**Selecting among crystals of three elements by band gap**

We look among 10 crystals of three elements for one with a band gap of 2.00 eV, to within 0.08 eV. Each candidate is calculated separately with r2SCAN+rVV10 in VASP 6.6.1. Structural relaxation was done separately, with PBE, ahead of the calculations reported here.

The candidates and their known mean atomic mass are listed below.

```
candidate  structure  mean atomic mass (u)
Al2InN3         Imm2                    35
Mn3Ni3Ge2       R-3m                    61
NbMnO4          Cmmm                    35
ScInO3            Cm                    42
YIn2N3         P-3m1                    60
MoTeO6        P4/mmm                    40
GaInBi2         P3m1                   151
Zr3Ge3N8          R3                    43
Al2SbAs          R3m                    63
ZrPtSi          Pnma                   105
```

For crystals of three elements, previous results indicate that the band gap mostly falls as the mean atomic mass rises: a higher mean atomic mass tends to mean a smaller band gap. The choice of candidate follows this trend. Starting with Al2SbAs, we obtain 0.78 eV. The result falls short, so we pick Al2InN3, with a lower mean atomic mass of 35 u. Its result is 2.05 eV. This crystal meets the target of 2.00 eV within the tolerance, so it is the one we were looking for, found after two runs.